I am searching for the biaxial strain in the (001) plane that brings the band gap of WMoO6 (Pm) to 1.82 eV, within 0.05 eV. Each run is an r2SCAN calculation in VASP. The crystal structures had been relaxed with rVV10 before these calculations. For this, I am restricted to runs at -3, -1.5, 0, +1.5 and +3 %.

Starting at −1.5 %, I get 1.49 eV. That is too low, and one run does not tell me which way to go, so I made a second run at −3 %. It gives 1.23 eV. Drawing a straight line through the last two points puts the target near +0.4 %. At 0 %, the nearest available, the result is 1.70 eV. Still short of the target after a step the right way. I tried +3 %, further on: 2.14 eV. The linear estimate from the last two runs is about +0.8 %. I used +1.5 %, the closest setting, and got 1.93 eV. The search ends here. 1.82 eV lies between what 0 % and +1.5 % give, and there is nothing available between them. Both results are outside tolerance. Closest: +1.5 %, 1.93 eV. Linear estimate for the target: about +0.8 %.

All runs from this entry, in the order I carried them out, are in the table below.

```
strain (%)  band gap (eV)
−1.5                 1.49
−3                   1.23
0                    1.70
3                    2.14
1.5                  1.93
```